Calculations with LDA, run in CP2K, are used here to find the biaxial strain in the (110) plane that brings the mean nearest-neighbour distance of Na2S (antifluorite) to 2.7763 Å within 0.0020 Å. Runs are possible at -3, -1.5, 0, +1.5 and +3 %, and at no other settings.

To begin with, a calculation at 0 % yields 2.7702 Å. The result so far is too low, and physics points the way: stretching a crystal usually moves its atoms apart. Moving accordingly to +1.5 % gives 2.7715 Å. Closer, but not close enough. Pushing on to +3 % gives 2.7756 Å. That meets the target within the tolerance, so no further runs are needed.